**Pressure as a means of setting the lattice parameter c of NaYS2 (R-3m)**

For NaYS2 (R-3m), the question is which pressure brings the lattice parameter c to 19.039 Å, within 0.020 Å. This is answered by calculations with LDA in SIESTA 5.4.2. Runs are limited to 0, 0.5, 1 and 2 GPa, and no intermediate settings are available.

The initial calculation at 1 GPa yields 19.215 Å. Physically, pressure usually shortens the lattice parameters. As the value so far is too high, the next run was made with 2 GPa, which yields 19.050 Å. The target value is thus reached within the tolerance, and the search ends at this point.